A search among sheets that contain tungsten for a given energy above the bulk

We calculate the energy above the bulk of 11 sheets that contain tungsten one after the other with rev-vdW-DF2 in CP2K, until a value lies within 0.01 J/m² of 0.50 J/m².

Earlier calculations already provide the layer spacing for each candidate. These values are:

\begin{tabular}{lrr}
\hline
candidate & form & layer spacing (Å) \\
\hline
W2SeS3 & 2 layers & 6.32 \\
TaWS4 & 3 layers & 6.03 \\
WMoS4 & 2 layers & 6.16 \\
WAsBr & 2 layers & 6.47 \\
WSeS & 3 layers & 6.49 \\
WS2 & 5 layers & 6.22 \\
W2MoSe2S4 & 2 layers & 6.36 \\
W2Te3S & 2 layers & 7.20 \\
WMoTe4 & 3 layers & 7.15 \\
ReW2MoS8 & 2 layers & 6.12 \\
W2MoSe3S3 & 2 layers & 6.46 \\
\hline
\end{tabular}

Within sheets that contain tungsten, earlier results link a larger layer spacing to a lower energy above the bulk in most cases. Candidates are chosen with this in mind.

1. We start with W2MoSe3S3: 0.38 J/m².
2. That is too low, so a crystal with a smaller layer spacing comes next: TaWS4, with a layer spacing of 6.03 Å. It gives 0.51 J/m².

With this result the crystal in question is found, after two runs.